This section records a search among 15 crystals of space group P-4m2 for one with a lattice thermal conductivity at 300 K of 48 W/(m K), with a tolerance of 3 W/(m K). Candidates are calculated one after another with PBEsol using Quantum ESPRESSO. For each candidate, the transverse speed of sound is already known from previous calculations and is tabulated below.

| candidate | transverse speed of sound (km/s) |
|---|---|
| B2SbP | 4.7 |
| ZnCdSe2 | 1.9 |
| ZnBeS2 | 3.7 |
| CdZnS2 | 2.3 |
| AlInAs2 | 2.6 |
| AlBAs2 | 3.8 |
| Mg2TeS | 2.1 |
| ScGaN2 | 3.3 |
| MgCdTe2 | 1.6 |
| YGaN2 | 2.5 |
| HfSnC2 | 2.4 |
| GaAlP2 | 3.9 |
| Cd2SeS | 1.8 |
| AlInP2 | 3.2 |
| Al2AsP | 3.7 |

Earlier results for crystals of space group P-4m2 show that those with a higher transverse speed of sound mostly have a higher lattice thermal conductivity at 300 K. This trend, which holds for crystals of space group P-4m2, guides the choice of candidates.

The first calculation, for B2SbP, yields 184 W/(m K). The value is too high. A crystal with a lower transverse speed of sound is taken next, ZnCdSe2 (1.9 km/s), and gives 7 W/(m K). A linear estimate from the last two results places the target at a transverse speed of sound of about 2.5 km/s. The nearest remaining candidate is YGaN2, at 2.5 km/s, which yields 21 W/(m K). That falls short, so the next candidate is AlInP2, with a higher transverse speed of sound of 3.2 km/s. The calculation gives 35 W/(m K). Joining the last two results by a straight line gives a transverse speed of sound of about 3.9 km/s for the target. GaAlP2, with 3.9 km/s, is the closest of those remaining and gives 47 W/(m K). The crystal sought has therefore been found, after five runs.